Shear strain between [1-100] and [0001] needed for a given mean nearest-neighbour distance in BN (wurtzite)

The question here is at which shear strain between [1-100] and [0001] the mean nearest-neighbour distance of BN (wurtzite) reaches 1.559 Å, within 0.001 Å. It is answered with PET-OMAD-S calculations in UPET. Calculations for this entry are available only at 0, +1.5, +3 and +4.5 %.

A first calculation at +3 % returns 1.551 Å. The value lies below the target. With only one point it is unclear in which direction to move, so the next run is at +1.5 %. It gives 1.555 Å. A straight line through the last two runs reaches the target at about 0.0 %. The nearest available setting is 0 %, which gives 1.559 Å. With this the result falls inside the tolerance, so no further runs are needed.